Finding the biaxial strain in the (100) plane that gives GeSe (Pnma) a chosen minimum direct gap

At which biaxial strain in the (100) plane does the minimum direct gap of GeSe (Pnma) come to 1.431 eV, within 0.010 eV? We determine this with HSE06@PBE in GPAW. The crystal structures come from an earlier relaxation with rVV10. The available settings are -2, -1, 0, +1 and +2 %, and no others.

The first run, at 0 %, gives 1.460 eV.

This lies above the target, and a single run does not show which way to go, so we make a second run at −2 %, which gives 1.409 eV.

The last two runs, joined by a straight line, point to about −1.1 %. At −1 %, the nearest available setting, the result is 1.411 eV.

Neither −1 % nor 0 % gives a result within the tolerance, although the target of 1.431 eV lies between them and no setting exists in between. The nearest result belongs to −1 %, with 1.411 eV, and a straight line through both results meets the target at approximately −0.6 %.